Calculations with PBEsol in VASP were used to locate the biaxial strain in the (100) plane at which the mean nearest-neighbour distance of Fe4CoNi3 (P4mm) came to 2.409 Å, within 0.002 Å. Only the settings 0, +1, +2 and +3 % were available for the calculations.

The search began at 0 %, which gave 2.437 Å. With the first result too high at an end of the available range, all remaining candidates lay on a single side. +1 % was tried next and gave 2.422 Å. A straight line through the last two runs reached the target at about +1.9 %. The nearest available setting, +2 %, gave 2.410 Å. This value fell within the tolerance, so the search was concluded after three runs.